For MoTeSe (single layer), the question was at which biaxial strain in its plane its band gap would equal 1.140 eV, within 0.030 eV. It was answered with r2SCAN calculations run in VASP. The settings open to the runs were limited to -2.4, -1.2, 0, +1.2 and +2.4 %.

The first calculation was done at 0 % and gave 1.337 eV. The value exceeded the target, and one run alone gave no direction. A run at -2.4 % followed and gave 1.467 eV. A linear estimate from the last two runs put the target at about +3.6 %, so the next run was at +2.4 %, the closest setting available. It gave 0.945 eV. The target was enclosed by the results at 0 % and +2.4 %, and +1.2 %, lying between them, came next. The value there was 1.157 eV. This met the target within the tolerance. In all, four runs were made. Interpolating between the runs put exactly 1.140 eV at about +1.30 %.